We search for the pressure that brings the lattice parameter a of TiV3O8 (P2/m) to 4.519 Å. The tolerance is 0.009 Å. All runs use r2SCAN in VASP. We can run at 0, 5, 10 and 15 GPa. No other settings are possible.

First run: at 0 GPa, the value is 4.560 Å.
So far the result is too high. Since pressure usually shortens the lattice parameters, the next run uses 10 GPa. The result is 4.483 Å.
The last two runs, joined by a straight line, hit the target near 5.3 GPa. The closest available setting is 5 GPa, which gives 4.523 Å.
The result lies within the tolerance. No further runs are needed.